**Finding the share of S replaced by Se that gives TiS (NiAs type) a chosen lattice parameter c**

In this part I wanted to find out at which share of S replaced by Se the lattice parameter c of TiS (NiAs type) reaches 6.429 Å, within 0.002 Å. To answer this I ran calculations with r2SCAN in the unnamed code. Only 0, 4.17, 6.25 and 12.5 % could be used as settings in my runs.

I started at 12.5 % and got 6.448 Å. The starting setting was already at the limit of the range, and the value was too high, so only one direction was left to search. The run with 6.25 % gave 6.434 Å. The straight line through the two most recent points meets the target at about 4.0 %, so I chose 4.17 % as the nearest possible setting. This gave 6.428 Å. Because this result is within the tolerance of the target, I did not need any further runs.